**Adjustment of biaxial strain in the (0001) plane to a target band gap in BiTeCl (P6_3mc)**

The target is a band gap of 1.329 eV for BiTeCl (P6_3mc), with a tolerance of 0.020 eV. The biaxial strain in the (0001) plane is varied between runs, each calculated with r2SCAN+D3(BJ) in GPAW. The geometries on which these values rest were obtained by relaxation with PBE+D3(BJ). At settings other than 0, +1.5, +3 and +4.5 %, no runs could be done.

Starting at 0 %, one obtains 1.469 eV. At the outermost setting the first result exceeds the target. The remaining candidates all lie on one side of it, so +1.5 % follows, with the result 1.333 eV. Since this value satisfies the tolerance, the search terminates after two runs.